### Search over pressure for a specified change in volume per atom of InSe (P6_3/mmc)

At what pressure does InSe (P6_3/mmc) have a change in volume per atom of -1.5 %, within 0.2 %? This is determined by calculation, using MACE-MPA-0+D3(BJ) in MACE. Runs are limited to 0.5, 1, 1.5 and 2 GPa, and no intermediate settings are available.

The initial run was made at 2 GPa and gave -5.5 %. The initial run was made at a limit of the range, and its value is below the target. With only one side left to explore, the next run is 1 GPa. The result is -3.1 %.

A straight line through the last two runs suggests 0.33 GPa. The nearest setting that can be used is 0.5 GPa, giving -1.6 %. That is within tolerance. The required setting is 0.5 GPa, giving -1.6 % against a target of -1.5 %, found in three runs.